The question is which biaxial strain in the (001) plane gives SrAg2Si2 (I4/mmm) a mean nearest-neighbour distance of 2.646 Å, within 0.001 Å. It was answered by calculations with PBE+D3 in VASP. Calculations are available only at the following settings: 0, +1, +2 and +3 %.

The first run, at 0 %, gives 2.638 Å. The value so far is too low. Since stretching a crystal usually moves its atoms apart, the next setting to try is +2 %, which gives 2.654 Å. A straight line through the last two runs reaches the target at about +1.0 %. The nearest available setting is +1 %, which gives 2.646 Å. The search is finished: the result lies within the tolerance, reached in three runs.